Selecting among films that contain bismuth by work function

This section follows a search through 8 films that contain bismuth for a work function of 4.60 eV, with a tolerance of 0.03 eV, where each candidate was calculated in turn with LDA in VASP 6.6.1. Known from earlier work, the mean nearest-neighbour distance of each candidate appears in the table below.

```
candidate,crystal structure,film,mean nearest-neighbour distance (Å)
PtBi(11-20),NiAs type,8.7 Å,2.7287
CeBi2Te3(110),–,"8 Å, Bi at the surface",3.1913
ZnGaNiBi(11-20),P3m1,6.1 Å,2.4240
Al2BiAs(11-20),R3m,6.3 Å,2.5130
Bi2TeO2(100),I4/mmm,5.9 Å,2.4231
Mg9CdBi2(111),–,"8 Å, Bi at the surface",3.0521
SmBi(110),rock salt,6.7 Å,3.1431
In3Bi2Sb(010),–,"9 Å, Bi at the surface",3.0196
```

Among films that contain bismuth, a larger mean nearest-neighbour distance has mostly gone along with a smaller work function in earlier results, which served as a guide in this search.

1. For CeBi2Te3(110), the first candidate, the calculated work function is 4.42 eV.
2. To raise the value, the search moves to a smaller mean nearest-neighbour distance and takes In3Bi2Sb(010) (3.0196 Å), which gives 4.53 eV.
3. The value is too low, which points to a crystal with a smaller mean nearest-neighbour distance, and PtBi(11-20), whose mean nearest-neighbour distance is 2.7287 Å, yields 4.56 eV.
4. Being too low, the result leads to Al2BiAs(11-20), a candidate with a smaller mean nearest-neighbour distance of 2.5130 Å. Its calculation gives 4.97 eV.

After four runs, the search closes without finding the crystal. The rule that guided it, applied to the values obtained, calls for a mean nearest-neighbour distance from 2.5130 Å to 2.7287 Å, but no remaining candidate has a mean nearest-neighbour distance in that range. The closest value came from PtBi(11-20), which gave 4.56 eV.